The question is which of 11 crystals of three elements has a shear modulus of 40 GPa, within 3 GPa. The shear modulus is calculated for one candidate at a time with PBEsol in the unnamed code.

Earlier calculations provide the volume per atom for all candidates. These values are collected below.

| candidate | structure | volume per atom (Å³) |
|---|---|---|
| Cd3PbTe4 | Pm-3m | 28.5 |
| Ge3Sn3N8 | C2 | 12.9 |
| Sr3PbO4 | Pm-3m | 16.9 |
| Ca4As2O | I4/mmm | 22.1 |
| VBe3O4 | Pm-3m | 7.3 |
| Al5AsN4 | I-4 | 12.3 |
| AlInP2 | R3m | 22.8 |
| VWC2 | Pmm2 | 9.7 |
| PtRhSi | half-Heusler | 14.6 |
| Cd6SeS5 | P3m1 | 25.3 |
| Al3InO6 | R-3 | 10.1 |

For crystals of three elements, previous calculations indicate that the shear modulus is mostly lower where the volume per atom is larger. The candidates are selected on this basis. Al5AsN4 is calculated first and gives 86 GPa. Too high a result calls for a larger volume per atom. The candidate Ca4As2O, at 22.1 Å³, gives 44 GPa. A linear estimate from the last two results puts the target near a volume per atom of 23.0 Å³. The closest remaining candidate is AlInP2, with 22.8 Å³, which yields 38 GPa. This is the crystal that was looked for, and the search stops here.